Goal: among 13 films with (110) faces, find one whose ionisation energy is 8.8 eV within 0.1 eV. Method: HSE06@PBE calculations in GPAW, one candidate after another. The structures used here are not relaxed with the same method. They were relaxed earlier with PBEsol. Earlier calculations give the band gap of each candidate, as listed below.

```
candidate       crystal structure                     film  band gap (eV)
BC2N(110)                  P222_1                   10.2 Å           1.22
Hg5Te3Se2(110)                  –  12 Å, Se at the surface           0.72
NaBr(110)               rock salt                    4.2 Å           5.00
MgSiAs2(110)                I-42d                   12.6 Å           1.62
AlP(110)                        –   12 Å, P at the surface           1.94
NaF(110)                rock salt                    6.6 Å           6.93
InAlN2(110)                 I-42d                    8.3 Å           1.99
SrF2(110)                fluorite                    4.1 Å           7.86
GeSnTeSe(110)                P4mm                   11.8 Å           0.84
AlN(110)              zinc blende                   18.6 Å           4.09
InP(110)                        –    8 Å, P at the surface           1.93
AlSb(110)             zinc blende                    4.4 Å           1.98
BeSe(110)             zinc blende                    9.1 Å           3.03
```

For films with (110) faces, earlier results give a useful rule: when the band gap is larger, the ionisation energy is mostly higher too. The choice below follows this rule.

1. The first candidate is NaBr(110). Its ionisation energy comes out as 7.1 eV.
2. Too low. Following the rule of thumb, we pick SrF2(110), with a larger band gap of 7.86 eV. The result is 8.9 eV.

This crystal meets the target of 8.8 eV within the tolerance. The search ends here, after two runs.